Given 11 crystals of three elements, we look for one whose minimum direct gap equals 2.050 eV within 0.070 eV, calculating candidates one by one with optB86b-vdW in VASP. The geometries used here come from an earlier relaxation with PBE.

The table lists the known mean atomic mass of every candidate.

| candidate | structure | mean atomic mass (u) |
|---|---|---|
| WSnO5 | Pm | 54.65 |
| Ge2SiN4 | Cc | 32.77 |
| SnS2O6 | Pa-3 | 30.98 |
| Sc4GaN5 | R-3m | 31.96 |
| In2CdSe4 | I-42m | 93.99 |
| HfSn2O6 | P-3m1 | 56.88 |
| InAlN2 | Pna2_1 | 42.45 |
| MgZrO3 | I4/mcm | 32.71 |
| Ga3As2P | P3m1 | 65.00 |
| ScAlO3 | R32 | 23.99 |
| HfPb4O6 | R-3c | 100.30 |

Among crystals of three elements, a higher mean atomic mass mostly goes with a smaller minimum direct gap, according to earlier results. The search uses this rule.

We begin with Sc4GaN5 and obtain 1.358 eV.

The result is below target, so a lower mean atomic mass is called for. ScAlO3 has 23.99 u and comes out at 4.462 eV.

The line through the two most recent results reaches the target near a mean atomic mass of 30.18 u. We take SnS2O6 (30.98 u) and obtain 2.068 eV.

Since this agrees with the target 2.050 eV, the crystal sought has been found.